At which biaxial strain in the (001) plane does the density of Pt2SiGe (Pmc2_1) reach 12.450 g/cm³, within 0.004 g/cm³? We answer this with SevenNet-0 calculations in SevenNet 0.13.0. Runs can be performed at -1, 0, +1 and +2 %, but not at any intermediate setting.

Our first run is at -1 % and gives 12.466 g/cm³. The value we have is too high, and stretching a crystal usually lowers its density. This places the next run at +1 %, which returns 12.416 g/cm³.

The last two runs suggest, on a straight line, a setting of about -0.4 %. We use 0 % and get 12.448 g/cm³. This is within the tolerance, so the search ends here after three runs.